Calculations with PBE in VASP 6.6.1 are used to search 10 crystals that contain zinc for one whose effective electron mass comes to 0.161 mₑ, allowing a deviation of 0.010 mₑ, with one candidate calculated at a time. Structural relaxation had been performed earlier with PBEsol, and the resulting crystal structures were used as they were.

As a starting point, the table below collects the minimum direct gap of each candidate, as obtained in earlier calculations.

| candidate | structure | minimum direct gap (eV) |
|---|---|---|
| MgZn4S5 | I-4 | 2.46 |
| ZnCdSn2O6 | R3 | 1.44 |
| MgZnCdO3 | P3m1 | 0.57 |
| MgSc4ZnO8 | F-43m | 3.65 |
| Zn4TeSe2S | Pm | 0.84 |
| Zn2CdHgTe4 | P3m1 | 0.37 |
| ZnCdHgTe3 | Imm2 | 0.32 |
| SrZnNF | P4/nmm | 1.43 |
| Zn3PbTe4 | P6_3mc | 1.10 |
| HfZn2SiO6 | R3 | 3.70 |

Previous results for crystals that contain zinc suggest a common trend: where the minimum direct gap is larger, the effective electron mass is mostly larger as well, and the search draws on this.

The search begins with SrZnNF, whose effective electron mass comes out as 0.298 mₑ.

The result lies above the target, so the next candidate should have a smaller minimum direct gap. This is ZnCdHgTe3, whose minimum direct gap is 0.32 eV, and it yields 0.032 mₑ.

A straight line through the last two results puts the target at a minimum direct gap of about 0.86 eV. Among the remaining candidates, Zn4TeSe2S comes nearest, with 0.84 eV, and it gives 0.115 mₑ.

From a straight line through the last two results, the target should correspond to a minimum direct gap of roughly 1.13 eV, and the nearest remaining candidate, Zn3PbTe4 with 1.10 eV, gives 0.161 mₑ.

This crystal thus meets the target of 0.161 mₑ, which concludes the search.